Finding the right biaxial strain in the (0001) plane for a chosen in-plane stress in ZnCr4SiC2 (P-6m2)

At which biaxial strain in the (0001) plane does the in-plane stress of ZnCr4SiC2 (P-6m2) reach -6.20 GPa, within 0.60 GPa? Calculations with PBEsol in GPAW 26.7.0 can answer this. Runs were possible at a fixed set of settings only. These were -1.6, -0.8, +0.8 and +1.6 %.

A first calculation at -0.8 % gives -2.88 GPa.

The search tries -1.6 % next and gets -5.92 GPa. The reason for this choice is simple. The value was too high, and more stretching needs more tensile stress. The result at -1.6 %, -5.92 GPa, is within range of -6.20 GPa. So -1.6 % is the answer, after two runs.